The question here is simple: which biaxial strain in the (010) plane gives KZr2BiO6 (C2/m) a density of 4.54 g/cm³, to within 0.01 g/cm³? We answer it step by step with MACE-MPA-0 calculations in MACE. We are limited to a fixed set of settings here, namely -0.75, 0, +0.75 and +1.5 %, so no other values can be chosen.

The first run, at −0.75 %, gives 4.66 g/cm³. So far the value is too high. Since stretching a crystal usually lowers its density, the next setting to try is 0 %, which gives 4.62 g/cm³.

Fitting a straight line to the last two runs puts the target at about +1.50 %. Running at the nearest available setting, +1.5 %, we obtain 4.54 g/cm³. This is near enough to 4.54 g/cm³, so we stop after three runs.

The table below lists every run described above, in the order in which they were carried out.

| strain (%) | density (g/cm³) |
|---|---|
| −0.75 | 4.66 |
| 0 | 4.62 |
| 1.5 | 4.54 |